The aim is to find, among 11 crystals of four elements, one with a formation energy of -0.6983 eV/atom to within 0.0700 eV/atom. Candidates are calculated one after another using PBEsol in VASP. Each candidate's volume per atom, from earlier calculations, appears in the table below.

| candidate | volume per atom (Å³) |
|---|---|
| Al4CoNi2Rh (Pmmm) | 12.02 |
| Al3GaAg4O8 (R-3m) | 11.20 |
| InAg3Au3Sn (P-6m2) | 18.08 |
| Ga3SbAsP (P3m1) | 23.68 |
| ZnCoTeO (P3m1) | 17.08 |
| W2SiGeO8 (Cmm2) | 9.82 |
| Na2Mg2SbAs (Pccm) | 24.88 |
| YInNi2O6 (R3) | 10.34 |
| RuPbSO3 (Amm2) | 14.52 |
| VCrMo2N4 (P-6m2) | 8.94 |
| ZnAg2SnO4 (P-3m1) | 13.90 |

Earlier results for crystals of four elements show that those with a larger volume per atom mostly have a higher formation energy, and this guides the choice.

1. As a starting point, ZnCoTeO is calculated, giving a formation energy of -0.1773 eV/atom.
2. The value is above the target. Moving to a smaller volume per atom, the search turns to Al4CoNi2Rh (12.02 Å³), which gives -0.7477 eV/atom.

Al4CoNi2Rh meets the target with -0.7477 eV/atom, after two runs.